Among 13 crystals that contain sulfur, we seek one whose band gap is 2.203 eV within 0.100 eV, calculating candidates one by one with HSE06@PBE in GPAW. The crystal structures had been relaxed beforehand with PBEsol.

Each candidate comes with a known mean atomic mass, listed here.

| candidate | structure | mean atomic mass (u) |
|---|---|---|
| PtSn3Se4S4 | C2/m | 82.9 |
| Bi2Sb2Te3S3 | Cm | 114.0 |
| Lu2MgS4 | spinel | 71.8 |
| BaS3 | P-42_1m | 58.4 |
| Zn2BeSeS2 | Imm2 | 47.1 |
| Ba4SO3 | Pm-3m | 78.7 |
| Ge2SeSO6 | Pm | 35.2 |
| Mg2Hg2Se3S | Fmm2 | 89.8 |
| Cd6TeSe3S2 | P31m | 91.9 |
| Zn2Hg2SeS3 | P3m1 | 88.4 |
| Na3LuY2S6 | C2/m | 51.2 |
| Au2S | Pn-3m | 142.0 |
| Zn3TeS2 | R3 | 64.6 |

Among crystals that contain sulfur, a higher mean atomic mass mostly goes with a smaller band gap, according to earlier results. The search uses this trend to pick the next candidate. First, Mg2Hg2Se3S is calculated, giving a band gap of 1.570 eV. The value is too low, which points to a lower mean atomic mass. The next candidate, Zn3TeS2 at 64.6 u, gives 2.022 eV. From a linear estimate, the target should correspond to a mean atomic mass of about 54.5 u. Next is Na3LuY2S6, whose mean atomic mass of 51.2 u is nearest to that, giving 3.316 eV. The last two results, taken along a straight line, suggest a mean atomic mass of roughly 62.7 u. Among the candidates left, BaS3 with 58.4 u is the closest match and gives 2.404 eV. At this point the search is closed without a result. Its guiding rule and the values obtained so far require mean atomic mass between 58.4 u and 64.6 u. The untried candidates all lie outside this window. The nearest computed value was Zn3TeS2's, at 2.022 eV.